The search is among 10 crystals of space group R3m. The target is a density of 5.23 g/cm³, within 0.08 g/cm³. Calculations are made singly, with PET-OMat-S in UPET.

The candidates are listed below, with their known mean atomic mass.

| candidate | mean atomic mass (u) |
|---|---|
| Si4GeSn3C8 | 39.82 |
| AlGa6Sb7 | 92.69 |
| InBAsP | 57.88 |
| Al2Ga2InN5 | 37.83 |
| ZnBeS2 | 34.63 |
| In2SbAs | 106.58 |
| In5Sb2As2P | 99.84 |
| VAlC2 | 25.49 |
| Al5AsP4 | 33.37 |
| Ga2In3As4P | 81.46 |

Earlier results are available for crystals of space group R3m. They show that those with a higher mean atomic mass mostly have a higher density, and the candidates are chosen accordingly.

1. The first candidate is AlGa6Sb7. Its density comes out as 5.12 g/cm³.
2. The value is too low. The next candidate, In5Sb2As2P, has a higher mean atomic mass (99.84 u). For it, 5.23 g/cm³ is obtained.

With this crystal, the search is complete after two runs.